# On the biaxial strain in the (0001) plane required for a given maximum zone-centre phonon frequency without LO shift of Si5GeC6 (P3m1)

The question considered here is which biaxial strain in the (0001) plane gives Si5GeC6 (P3m1) a maximum zone-centre phonon frequency without LO shift of 959.27 cm⁻¹, to within 3.00 cm⁻¹. It is answered with PBE calculations carried out in the unnamed code. The set of settings at which calculations were possible is limited to -4.5, -3, -1.5 and 0 %.

A first run is made at 0 %, giving 906.75 cm⁻¹. A value that is too low at an extreme setting leaves only one direction open. Accordingly, -3 % was examined next, and it gave 938.78 cm⁻¹. On a linear estimate from the last two points, the target should be reached at roughly -4.9 %. At -4.5 %, the nearest setting available, the calculation gives 958.22 cm⁻¹. This value meets the target of 959.27 cm⁻¹ within the tolerance, so no further runs are required.